Our task concerns Mg2Zn2SeS3 (P3m1). We look for the biaxial strain in the (0001) plane at which its mean nearest-neighbour distance is 2.3939 Å, within 0.0020 Å. The calculations use PBEsol and run in Quantum ESPRESSO 7.5. Keep in mind that only a few settings are available. They are -1.6, -0.8, 0, +0.8 and +1.6 %.

We begin at −1.6 %. The first run gives 2.3692 Å. The current value is too low. Here the physics helps, since stretching a crystal usually moves its atoms apart. The next setting is therefore 0 %. It gives 2.3854 Å. A straight line through the two latest points crosses the target at roughly +0.84 %. So we go to +0.8 %, the nearest setting. This gives 2.3934 Å. That is what we wanted. The target of 2.3939 Å is reached within the tolerance, and the search ends after three runs.